The aim is to find the share of Y replaced by Zr at which the elastic constant C44 of YB2 (P6/mmm) reaches 171.91 GPa, within 3.00 GPa. This is determined by a series of PET-OMAD-S calculations in UPET. Within this study, a crystal can be evaluated at 0, 25, 75 and 100 % only.

A first calculation is made at 75 % and returns 208.41 GPa.

The value is too high. Since one run alone does not indicate the direction, a further calculation is performed at 100 %. It yields 222.72 GPa.

A linear estimate from the last two runs places the target near 11 %. The closest setting available is 0 %, which yields 153.88 GPa.

Drawing a straight line through the two most recent points, one expects the target at roughly 26 %. The run at 25 %, the nearest available setting, gives 170.30 GPa.

The result lies within the tolerance, so the search is concluded.

The following table summarises all runs in the sequence in which they were performed.

```
share replaced (%),C44 (GPa)
75,208.41
100,222.72
0,153.88
25,170.30
```